## Target effective electron mass among crystals of three elements

This section searches 13 crystals of three elements for an effective electron mass of 0.08 mₑ ± 0.02 mₑ. Calculations use revPBE in FLEUR, one candidate at a time. Structure relaxation was carried out with PBEsol prior to the calculations reported here. Table: band gap per candidate, from earlier calculations.

```
candidate,band gap (eV)
Zn3CdTe4 (Cm),1.2
Mg4SnN4 (P-43m),0.7
Li4SeS (R-3m),3.1
Au4SO (P-43m),1.2
Ca4Te3S (Pm-3m),1.7
AlBN2 (R-3m),2.7
LiInO2 (P6_3/mmc),2.1
ZnCdTe2 (P3m1),1.0
Mg2PCl (P-6m2),1.4
Ca4As2O (I4/mmm),1.2
KTaO3 (cubic perovskite),2.3
Mg4TiN4 (P-43m),2.4
Cu4SO (P-43m),1.2
```

The choice of the next candidate follows a trend seen in earlier results for crystals of three elements: a larger band gap mostly comes with a larger effective electron mass.

The search starts with Cu4SO, which gives 0.18 mₑ. The value is too high. ZnCdTe2, whose band gap is smaller at 1.0 eV, is calculated next and gives 0.09 mₑ. The crystal sought has been found, after two runs.